This search covers 12 crystals that contain vanadium. The goal is a mean nearest-neighbour distance of 2.53 Å, within 0.02 Å. Each candidate is calculated in turn with PBE in VASP.

The mean atomic mass is already known for each candidate. It is listed below.

| candidate | structure | mean atomic mass (u) |
|---|---|---|
| Ta3VCr2C6 | P3 | 64 |
| V4Co4SiSn3 | P-43m | 69 |
| VPd4Si | Pmmn | 84 |
| Y2VCrO6 | P4/mmm | 38 |
| NbVCrN3 | P-62m | 40 |
| YMg2VO6 | Cc | 28 |
| VGaCu4Se8 | C2 | 72 |
| MgV2O4 | spinel | 27 |
| ScVMo2 | P2/m | 72 |
| HfV3S4O4 | Cmmm | 44 |
| V2S5 | Pmmn | 37 |
| VCo2Ni2Mo | C2 | 64 |

Earlier results for crystals that contain vanadium show a trend. Those with a higher mean atomic mass mostly have a larger mean nearest-neighbour distance. This trend guides the choice of candidates.

Candidate one is NbVCrN3. Its calculated mean nearest-neighbour distance is 1.95 Å. The result is below the target. The next candidate should have a higher mean atomic mass. That is VPd4Si, at 84 u, which gives 2.52 Å. The search is complete after two runs. This crystal meets the target.